## Screening crystals of space group P3m1 for a target maximum zone-centre phonon frequency without LO shift

Of 10 crystals of space group P3m1, the aim was to identify one with a maximum zone-centre phonon frequency without LO shift of 573.8 cm⁻¹, to within 20.0 cm⁻¹. The maximum zone-centre phonon frequency without LO shift was obtained with PBE in Quantum ESPRESSO, candidate by candidate. Values of the volume per atom for all candidates came from earlier calculations and are shown below.

```
candidate   volume per atom (Å³)
MgSnN2                     14.46
HfSi5C6                    11.38
ZnBeTeSe                   23.13
MgSnAs2                    28.68
GaInAs2                    26.66
YScBN3                     10.52
AlGa2SbAs2                 25.70
Ca2Zn2SeS3                 26.25
LuBiO3                     14.19
MgSnP2                     25.67
```

For crystals of space group P3m1, a larger volume per atom had mostly coincided with a lower maximum zone-centre phonon frequency without LO shift in earlier results, so candidates were selected with this in mind.

The first candidate was HfSi5C6, whose maximum zone-centre phonon frequency without LO shift came out as 890.3 cm⁻¹.

As the result lay above the target, ZnBeTeSe was taken next for its larger volume per atom of 23.13 Å³, and it gave 494.0 cm⁻¹.

To bring the value up, the search moved to a smaller volume per atom: MgSnN2, with 14.46 Å³, gave 642.4 cm⁻¹.

No candidate was found to meet the requirement. From the computed values and the search rule, the volume per atom of the wanted crystal was expected to lie between 14.46 Å³ and 23.13 Å³. None of the candidates not yet calculated fell there. The best result remained 642.4 cm⁻¹, obtained for MgSnN2, after three runs in total.